Selecting among crystals that contain scandium by formation energy

To find which of 12 crystals that contain scandium reaches a formation energy of -0.79 eV/atom within 0.10 eV/atom, the candidates are calculated one after another with SevenNet at the SevenNet-l3i5 level. Earlier calculations provide the mean nearest-neighbour distance for every candidate, as summarised below.

<table>
<tr><th>candidate</th><th>structure</th><th>mean nearest-neighbour distance (Å)</th></tr>
<tr><td>ScHf5</td><td>P-62m</td><td>3.1512</td></tr>
<tr><td>MgSc2Al</td><td>Heusler</td><td>3.0084</td></tr>
<tr><td>YScBi2O6</td><td>P3m1</td><td>2.2808</td></tr>
<tr><td>Sc3GaN4</td><td>R-3m</td><td>2.2222</td></tr>
<tr><td>NaSc2NbO6</td><td>P4mm</td><td>2.0239</td></tr>
<tr><td>ScInCd3O6</td><td>R3m</td><td>2.1818</td></tr>
<tr><td>ScAlO3</td><td>Imma</td><td>1.9309</td></tr>
<tr><td>Mg4ScNbO8</td><td>I-4</td><td>1.9209</td></tr>
<tr><td>YSc2In2N5</td><td>P-1</td><td>2.2895</td></tr>
<tr><td>CaLaScO4</td><td>I4mm</td><td>2.0337</td></tr>
<tr><td>ScGaInN3</td><td>P3m1</td><td>2.2418</td></tr>
<tr><td>Sc2GaInO6</td><td>P-6m2</td><td>2.0548</td></tr>
</table>

Among crystals that contain scandium, earlier results indicate that a larger mean nearest-neighbour distance mostly goes together with a higher formation energy, which served as a guide in selecting the next candidate.

The search starts with Sc2GaInO6, for which the calculation gives -2.53 eV/atom. Because the last value is too low, MgSc2Al is chosen next for its larger mean nearest-neighbour distance of 3.0084 Å, yielding -0.27 eV/atom. Too high a result leads next to YSc2In2N5, whose mean nearest-neighbour distance of 2.2895 Å is smaller, and the calculation gives -0.99 eV/atom. After three runs, the search ends without a match. Both the accumulated results and the selection rule point to a mean nearest-neighbour distance between 2.2895 Å and 3.0084 Å for the sought crystal, but no remaining candidate lies in this range, and the nearest result, -0.99 eV/atom, belongs to YSc2In2N5.